This brief looks for the pressure at which Al4InSb5 (R3m) has a mean nearest-neighbour distance of 2.6918 Å, to within 0.0020 Å. The calculations use PET-OMat-S and are run with UPET 0.3.1. For reference, the available settings are 0, 1, 2 and 3 GPa, and no others.

The first run, at 0 GPa, gives 2.7102 Å.
So far the result is too high, and pressure usually brings the atoms closer together. The search therefore continues with 2 GPa, and the value becomes 2.6755 Å.
A linear estimate based on the two most recent runs points to about 1.1 GPa. Running at the nearest setting, 1 GPa, gives 2.6919 Å.
That is close enough to the target of 2.6918 Å, and the search stops here.